RuMoN (I-4m2): setting the mean nearest-neighbour distance by pressure

For RuMoN (I-4m2), we search for the pressure that gives a mean nearest-neighbour distance of 2.053 Å, with a tolerance of 0.001 Å. The calculations use PBE in the unnamed plane-wave code. Runs can only be done at the following settings: 0, 4, 8 and 12 GPa.

At 0 GPa, our first calculation gives 2.058 Å.

A value that is too high has to be corrected, and because pressure usually brings the atoms closer together, the correction means going to 8 GPa. That run gives 2.053 Å.

This is within the tolerance of the target, so the search stops here.